Screening films that contain cadmium for a given surface energy

Using the unnamed code with PBE, the surface energy is calculated for candidates from 13 films that contain cadmium, one at a time, until one reaches 0.26 J/m² within 0.02 J/m².

The candidates and their mean nearest-neighbour distance, as obtained in earlier calculations, are tabulated below.

| candidate | crystal structure | film | mean nearest-neighbour distance (Å) |
|---|---|---|---|
| CdS(11-20) | wurtzite | 4.2 Å | 2.48 |
| MgZnCd2S2O2(110) | Amm2 | 7.0 Å | 2.07 |
| Zn3CdSe2S2(11-20) | P3m1 | 4.0 Å | 2.35 |
| Cd2HgTe2Se(010) | Imm2 | 6.9 Å | 2.74 |
| Cd2TeSe(11-20) | P3m1 | 9.1 Å | 2.68 |
| MgZnCdO3(11-20) | P3m1 | 9.4 Å | 2.03 |
| CdSe(11-20) | NiAs type | 4.1 Å | 2.78 |
| CdSn2O3(100) | C2/m | 4.6 Å | 2.11 |
| CdF2(111) | fluorite | 9.5 Å | 2.37 |
| Na2CdSi(110) | F-43m | 7.4 Å | 2.93 |
| Zn2Cd3S5(010) | Cm | 8.1 Å | 2.39 |
| Zn3Cd3TeSe3S2(10-10) | P31m | 12.6 Å | 2.45 |
| CdHgTeSe(11-20) | P3m1 | 4.5 Å | 2.65 |

For films that contain cadmium, previous results indicate that the surface energy is mostly lower where the mean nearest-neighbour distance is larger, and the search makes use of this. Cd2HgTe2Se(010) is taken first, and its surface energy is 0.19 J/m². The value falls short of the target, so the next candidate should have a smaller mean nearest-neighbour distance. Cd2TeSe(11-20), at 2.68 Å, gives 0.17 J/m². The rule of thumb fails for Cd2TeSe(11-20), whose result lies further from the target, so the mean nearest-neighbour distance cannot be all that matters. The search continues from here. Since the result is below the target, CdHgTeSe(11-20) is chosen next for its smaller mean nearest-neighbour distance of 2.65 Å. Its result is 0.10 J/m². CdHgTeSe(11-20) does not follow the expected trend: its result is further from the target. The mean nearest-neighbour distance alone is therefore not a reliable guide, and the search carries on. Since the result is below the target, Zn3Cd3TeSe3S2(10-10) is chosen next for its smaller mean nearest-neighbour distance of 2.45 Å. Its result is 0.25 J/m². This crystal is therefore the one being looked for.